Using DD-PBE0 in VASP, I searched for the pressure at which H9C11O (P-1) has a minimum direct gap of 4.05 eV, with a tolerance of 0.02 eV. Prior to the calculations reported here, each structure was relaxed with rVV10. For this part of the report, the only settings that could be modelled were 0, 1, 2, 3 and 4 GPa.

At 1 GPa, the first calculation gives 4.24 eV. This is too high. One result is not enough to tell which way to move, so a second run was done at 2 GPa, and it gives 4.16 eV. A linear estimate from the last two runs puts the target at roughly 3.4 GPa, so the next run was at 3 GPa, the closest setting available. It gives 4.04 eV. As this falls within the tolerance, no further runs were needed.

For reference, every run is summarised in the following table in the order it was performed.

| pressure (GPa) | minimum direct gap (eV) |
|---|---|
| 1 | 4.24 |
| 2 | 4.16 |
| 3 | 4.04 |